To find the pressure that brings the density of GaTe (P6_3/mmc) to 6.387 g/cm³, within a tolerance of 0.050 g/cm³, a sequence of LDA calculations was run with SIESTA. Calculations are available only at 0, 2, 4, 6 and 8 GPa, so the answer has to be drawn from these settings.

The search begins at 0 GPa, where the result is 5.601 g/cm³. The result so far was too low, and since pressure raises the density, the next run used 4 GPa, which gave 6.160 g/cm³. A straight line through the last two runs reaches the target at about 5.6 GPa, and the nearest available setting, 6 GPa, gives 6.368 g/cm³. This value is within the tolerance of the target, so no further runs were needed, and the search was complete after three runs.